# Searching over the biaxial strain in the (001) plane to reach a target minimum direct gap for BeO (P4_2/mnm)

We searched for the biaxial strain in the (001) plane at which BeO (P4_2/mnm) had a minimum direct gap of 7.16 eV, allowing a deviation of 0.01 eV. All runs used PBEsol in FLEUR. We could only run calculations at -1, -0.5, 0, +0.5 and +1 %, so we limited the search to these settings.

Our first run was at 0 %. It gave 7.09 eV.

That was too low. To learn which way the value changed, we ran a second calculation at +0.5 %, which gave 7.03 eV.

The last two runs defined a straight line, which met the target at about −0.58 %. We chose −0.5 % as the nearest setting, and it gave 7.15 eV.

This met the target of 7.16 eV within the tolerance, so we stopped.